# Matching a target maximum zone-centre phonon frequency without LO shift within a set of crystals of space group P6/mmm

The question addressed is which of 13 crystals of space group P6/mmm reaches a maximum zone-centre phonon frequency without LO shift of 465.1 cm⁻¹, within 30.0 cm⁻¹. The maximum zone-centre phonon frequency without LO shift is obtained candidate by candidate from PBE calculations in CP2K.

For each candidate, the volume per atom is available from earlier calculations. The values are as follows.

```
candidate  volume per atom (Å³)
Cd2Bi                     27.43
LaIr3Ge2                  18.17
Ti                        17.15
TaB2                       9.14
Li2Pd                     14.22
CdHg2                     26.41
Li2Zn                     15.46
LaGa2                     24.26
Hf                        22.33
Hg2Bi                     28.30
NbB2                       9.33
LaSi2                     21.87
Li2Ag                     16.41
```

Earlier results for crystals of space group P6/mmm show that those with a larger volume per atom mostly have a lower maximum zone-centre phonon frequency without LO shift. This guides the choice of candidates. The first calculation, for Hf, gives 110.7 cm⁻¹. This is too low, so a crystal with a smaller volume per atom is taken next. The choice is Li2Pd, with a volume per atom of 14.22 Å³, and it gives 475.4 cm⁻¹. Accordingly, this is the crystal sought, and the search is concluded.